### A target minimum direct gap among crystals that contain selenium

The search covers 9 crystals that contain selenium. The goal is a minimum direct gap within 0.03 eV of 0.86 eV, computed with revPBE+D3(BJ) in Quantum ESPRESSO 7.5 for one candidate after another. The calculations start from structures that had already been relaxed with PBE+D3(BJ). The candidates and their known mean atomic masses:

```json
[
  {"candidate": "InSe (R3m)", "mean atomic mass (u)": 96.90},
  {"candidate": "As2Se3 (P2_1/c)", "mean atomic mass (u)": 77.35},
  {"candidate": "ZnBeTeSe (Pmm2)", "mean atomic mass (u)": 70.24},
  {"candidate": "In4Se3S (P3m1)", "mean atomic mass (u)": 91.03},
  {"candidate": "MgPbSeS (P3m1)", "mean atomic mass (u)": 85.63},
  {"candidate": "SnSeS (P2_1/m)", "mean atomic mass (u)": 76.58},
  {"candidate": "SnSeS (P1)", "mean atomic mass (u)": 76.58},
  {"candidate": "HgPbSe2 (R3m)", "mean atomic mass (u)": 141.43},
  {"candidate": "GaInSe2 (R3m)", "mean atomic mass (u)": 85.62}
]
```

Earlier calculations on crystals that contain selenium show mean atomic masses and minimum direct gaps mostly moving in opposite directions: a higher mean atomic mass tends to come with a smaller minimum direct gap. The search relies on this.

GaInSe2 is calculated first and gives 0.44 eV.

This is too low, so the next candidate has a lower mean atomic mass: ZnBeTeSe, at 70.24 u. It gives 1.52 eV.

A straight line through the last two results puts the target at a mean atomic mass of about 79.64 u. Of the remaining candidates, As2Se3 comes nearest (77.35 u) and gives 1.15 eV.

The search ends without a match. Based on the results so far and the rule guiding the search, the wanted crystal should have a mean atomic mass between 77.35 u and 85.62 u, but none of the untried candidates falls in that range. The closest result was that of As2Se3, at 1.15 eV.